At which biaxial strain in the (0001) plane does the mean nearest-neighbour distance of CsKBr2 (P-3m1) reach 3.3716 Å, within 0.0010 Å? Calculations with PBEsol in SIESTA 5.4.2 answer this. Calculations are available only at the following settings: -0.75, 0, +0.75 and +1.5 %.

At +1.5 %, the first calculation gives 3.3912 Å. The value so far is too high. Since stretching a crystal usually moves its atoms apart, the next setting should lie on the side this indicates, so we try 0 %. It gives 3.3715 Å. The search therefore ends after two runs, since the result is within the tolerance.